At which strain along [001] under uniaxial stress does the mean nearest-neighbour distance of RuSnPb2O6 (I4/m) come to 2.1451 Å, within 0.0007 Å? I answered this with calculations using MACE-MPA-0 in MACE. Only -1.6, -0.8, 0, +0.8 and +1.6 % can be used as settings.

Starting at 0 %, I obtain 2.1465 Å. The value so far is too high. Since stretching a crystal usually moves its atoms apart, I moved to -1.6 %, which gave 2.1376 Å. With the target between the values at -1.6 % and 0 %, I chose -0.8 %, which lies between these settings, and obtained 2.1431 Å. I could not find a setting within the tolerance. The target of 2.1451 Å falls between the results for the adjacent settings -0.8 % and 0 %. The nearest result is that of 0 %, 2.1465 Å. Linear interpolation between the two gives an estimate of about -0.33 % for the target.